## Tuning the strain normal to the plane of HfTiO4 (P-42_1m) by biaxial strain in the (001) plane

This search looks for the biaxial strain in the (001) plane at which the strain normal to the plane of HfTiO4 (P-42_1m) hits 0.579 % to within 0.100 %, using MS2 as implemented in VASP 6.6.1. Runs are possible only at -1.6, -0.8, +0.8 and +1.6 %.

Our first setting is +1.6 %. It gives -0.943 %. The value so far is too low. Since a crystal that is stretched in a plane usually gets thinner across it, the next setting to try is -0.8 %, which gives 0.511 %. The result lies within the tolerance, and we stop the search at this point.